**Screening of crystals of space group Cmcm for density**

Which of 9 crystals of space group Cmcm has a density of 11.26 g/cm³, within 0.40 g/cm³? To answer this, the density is calculated for one candidate at a time with PBE in VASP 6.6.1.

Known values of the mean atomic mass for all candidates appear in the table below.

| candidate | mean atomic mass (u) |
|---|---|
| RhIr4 | 174.36 |
| Pd | 106.42 |
| GeN | 43.32 |
| HfSi3O2 | 49.12 |
| Al6W | 49.39 |
| BeC | 10.51 |
| LaAl3Ag | 65.55 |
| ScBe | 26.98 |
| RbAs2 | 78.44 |

Previous results show a trend within crystals of space group Cmcm: a higher mean atomic mass mostly goes with a higher density. The search uses this to choose.

Calculation begins with GeN, which gives 6.22 g/cm³.

The value is below the target. Moving to a higher mean atomic mass, the search turns to RbAs2 (78.44 u), which gives 1.87 g/cm³.

The rule of thumb fails for RbAs2, whose result moved away from the target, indicating that the mean atomic mass does not account for everything. More candidates follow. A higher mean atomic mass is needed after this low result, and RhIr4, at 174.36 u, is calculated next, giving 20.03 g/cm³.

The value is above the target. Moving to a lower mean atomic mass, the search turns to Pd (106.42 u), which gives 11.51 g/cm³.

The result matches the target of 11.26 g/cm³ within the tolerance, so this is the crystal that was looked for.